The goal is to find the thickness of a film with (010) faces at which the density of states near the Fermi level for VW (Cmmm) comes to 1.39 states/eV per atom, within 0.03 states/eV per atom. I ran PBE calculations in CP2K 2026.2 at several settings. Structural relaxation was done separately, with PBEsol, before any of these values were calculated. We can only run at 4.4, 6.6, 8.8 and 11 Å, which means the closest match among those is the best we can report.

First run: 6.6 Å, giving 1.12 states/eV per atom.

The value is below the target, but a single run doesn't show the direction. A second run at 8.8 Å gives 0.89 states/eV per atom.

That moved the wrong way, so the next run is on the other side, at 4.4 Å. It gives 1.38 states/eV per atom.

Good enough, as it's inside the tolerance, and the search ends there.